We search 14 crystals that contain carbon for a Young's modulus of 373 GPa, within 10 GPa, running PET-OMat-S in UPET for one candidate at a time.

We start from the formation energy of each candidate, known from earlier calculations:

\begin{tabular}{lr}
\hline
candidate & formation energy (eV/atom) \\
\hline
Si7C5 (Cm) & 0.4628 \\
Sc3TlC (Pm-3m) & -0.6466 \\
Mn4BC (P4/mcc) & -0.1756 \\
TiTa2CN2 (P-6m2) & -1.0202 \\
Ti2Mo2CN (Imm2) & -0.6275 \\
Zr2VC3 (Immm) & -0.6452 \\
Zr3CN2 (C2/m) & -1.5580 \\
Ta3MoC4 (Pm-3m) & -0.4414 \\
Ge3C (P-6m2) & 0.5575 \\
ZrV2C (Cmcm) & -0.3318 \\
Lu2Fe3NiB4C2 (C222) & -0.4281 \\
MoGeSnC (Pmm2) & 0.6403 \\
Ti2InCN2 (Cm) & -0.6326 \\
V4CN3 (Pm-3m) & -0.8950 \\
\hline
\end{tabular}

Earlier results for crystals that contain carbon point to a trend. A higher formation energy mostly comes with a lower Young's modulus, so we pick candidates accordingly.

The first candidate is Ge3C, with a Young's modulus of 101 GPa.

That's too low, so next is a crystal with a lower formation energy: Sc3TlC, at -0.6466 eV/atom. It gives 188 GPa.

Because the result is too low, Zr3CN2 is calculated next. Its formation energy of -1.5580 eV/atom is lower, and it yields 372 GPa.

The value is within the tolerance, so the search ends with this crystal after three runs.